Task: among 11 films that contain mercury, find one with an ionisation energy of 4.961 eV, within 0.030 eV. Method: PBEsol. Program: VASP 6.6.1. One candidate per run. The structures used here come from a relaxation with PBE. That step came first.

Table: band gap for each candidate, from earlier calculations.

```json
[
  {"candidate": "CdHgTeSe(11-20)", "crystal structure": "–", "film": "9 Å, Te at the surface", "band gap (eV)": 1.128},
  {"candidate": "HgCdSe2(11-20)", "crystal structure": "–", "film": "9 Å, Se at the surface", "band gap (eV)": 1.022},
  {"candidate": "CdHgSeS(11-20)", "crystal structure": "P3m1", "film": "6.5 Å", "band gap (eV)": 1.436},
  {"candidate": "Hg2SeS(11-20)", "crystal structure": "P3m1", "film": "8.7 Å", "band gap (eV)": 0.853},
  {"candidate": "CdHgS2(11-20)", "crystal structure": "R3m", "film": "8.4 Å", "band gap (eV)": 1.086},
  {"candidate": "HgTe(110)", "crystal structure": "zinc blende", "film": "11.7 Å", "band gap (eV)": 0.322},
  {"candidate": "ZnCdHgTe3(010)", "crystal structure": "Cm", "film": "9.2 Å", "band gap (eV)": 1.081},
  {"candidate": "CdHgTeS(11-20)", "crystal structure": "R3m", "film": "8.9 Å", "band gap (eV)": 0.947},
  {"candidate": "ZnHg4Se5(11-20)", "crystal structure": "R3m", "film": "8.7 Å", "band gap (eV)": 0.713},
  {"candidate": "HgSe(10-10)", "crystal structure": "P3_221", "film": "12.4 Å", "band gap (eV)": 1.274},
  {"candidate": "ZnHgO2(11-20)", "crystal structure": "P3m1", "film": "6.8 Å", "band gap (eV)": 1.153}
]
```

Among films that contain mercury, a larger band gap mostly goes with a higher ionisation energy, according to earlier results. We use this to choose the next candidate.

1. The search starts with CdHgSeS(11-20). Result: 5.835 eV.
2. The last result is too high, so the search moves to a smaller band gap. ZnHg4Se5(11-20) (0.713 eV) gives 5.488 eV.
3. This is too high. The next choice is HgTe(110), whose band gap is smaller, at 0.322 eV. It gives 4.952 eV.

This is the crystal we were looking for. No further candidate is needed.